This study identifies, by calculation, the biaxial strain in the (10-10) plane required for the band gap of Zn2GeSnO6 (R3) to equal 1.439 eV within 0.030 eV. All runs use PBE as implemented in GPAW. No settings other than -3, -1.5, 0, +1.5 and +3 % were included in the calculations.

An initial run at 0 % yields 1.213 eV.

With the result too low and only one point available, the trend cannot be inferred, so we also calculate at -1.5 %, obtaining 1.341 eV.

The last two runs, joined by a straight line, indicate a setting of about -2.6 %. The nearest available choice is -3 %, returning 1.447 eV.

As this matches 1.439 eV within the tolerance, the procedure is complete after three runs.

A chronological summary of all runs discussed above is provided in the table that follows.

| strain (%) | band gap (eV) |
|---|---|
| 0 | 1.213 |
| -1.5 | 1.341 |
| -3 | 1.447 |